Setting biaxial strain in the (010) plane to reach a chosen mean nearest-neighbour distance in ScGaO3 (C2/m)

The mean nearest-neighbour distance of ScGaO3 (C2/m) is to be brought to 1.8932 Å, within 0.0020 Å, by adjusting the biaxial strain in the (010) plane. All runs use PET-OMat-S in UPET. Calculations are available only at the following settings: -2.4, -1.2, 0, +1.2 and +2.4 %.

At 0 %, the initial calculation yields 1.9093 Å. At this stage the result is too high. It is known that stretching a crystal usually moves its atoms apart. The search therefore moves to -1.2 %, where the value is 1.9011 Å. A straight line through the last two runs reaches the target at about -2.4 %. The nearest available setting, -2.4 %, gives 1.8936 Å. This lies within the tolerance, and the search ends here.